# The minimum direct gap across crystals of space group R3m and the search for a target value

Among 10 crystals of space group R3m, we look for a minimum direct gap of 3.36 eV, allowing a tolerance of 0.10 eV. The minimum direct gap is computed with WC in Elk, one candidate at a time. Prior to these calculations, the structures were relaxed with PBE. The table below lists the known mean atomic mass of every candidate.

```
candidate	mean atomic mass (u)
NaNbO3	33
SrSnS3	61
GeSnTe2	112
BaTiO3	47
GeSnS2	64
Si3Ge	39
HfPbO3	87
Zn2TeSe	84
GeSnSe2	87
KNbO3	36
```

Among crystals of space group R3m, a higher mean atomic mass has mostly gone together with a smaller minimum direct gap in earlier results, and the choice of candidates is guided by this. The first candidate is HfPbO3, with a minimum direct gap of 2.93 eV. The value falls short of the target, so we turn to a lower mean atomic mass and calculate Zn2TeSe (84 u), which yields 0.35 eV. Contrary to the rule of thumb, Zn2TeSe takes the result further from the target. The mean atomic mass evidently does not decide alone, and we continue. With the result below the target, we continue with KNbO3, whose mean atomic mass is lower at 36 u. It gives 3.32 eV. No further crystals need to be examined, since this one meets the target within the tolerance.